Our goal is a density of 7.178 g/cm³ for MgTiCo6C2 (P4/mmm), within 0.007 g/cm³, and the setting we can change is the strain along [100] under uniaxial stress. We find it by running r2SCAN calculations in the unnamed code. Only the following settings are open to us for calculations: -2, -1, 0, +1 and +2 %. Any answer must come from one of these.

Our first calculation is at 0 %, and the result is 7.214 g/cm³. The value so far is too high. We know that stretching a crystal usually lowers its density, so the next setting should lie on the side this points to. We try +1 %, which gives 7.177 g/cm³. Because this is within the tolerance, the search is finished after two runs.